Searching among crystals of space group P3m1 for a wanted elastic constant C44

Which of 12 crystals of space group P3m1 has an elastic constant C44 of 57.01 GPa, within 1.00 GPa? To find out, I calculated the elastic constant C44 for one candidate at a time. I used EAM in LAMMPS 22 Jul 2025. We begin with known values. The following table gives the volume per atom of each candidate from earlier calculations.

\begin{tabular}{lr}
\hline
candidate & volume per atom (Å³) \\
\hline
CoCu5Ag2 & 13.415 \\
Fe2Co7Pt & 11.549 \\
Fe3Co10Pt & 11.443 \\
Al7Co2Ni2Cu4 & 15.115 \\
CoNi2Pd & 12.167 \\
TiCuAg2 & 16.343 \\
Co10NiAg & 11.682 \\
AlCo2Cu & 12.354 \\
AlCuAg & 15.363 \\
TiAlAg & 17.399 \\
CoNiCu2 & 11.523 \\
Ti2Ta & 17.855 \\
\hline
\end{tabular}

Earlier results for crystals of space group P3m1 show a trend. Those with a larger volume per atom mostly have a lower elastic constant C44. We use this to guide the choice.

The first crystal to be calculated is TiCuAg2. It gives 29.50 GPa. This result is too low. So the next candidate should have a smaller volume per atom. I chose Fe3Co10Pt, with a volume per atom of 11.443 Å³. It gives 56.13 GPa. The target of 57.01 GPa is met within the tolerance. The search over crystals took two runs.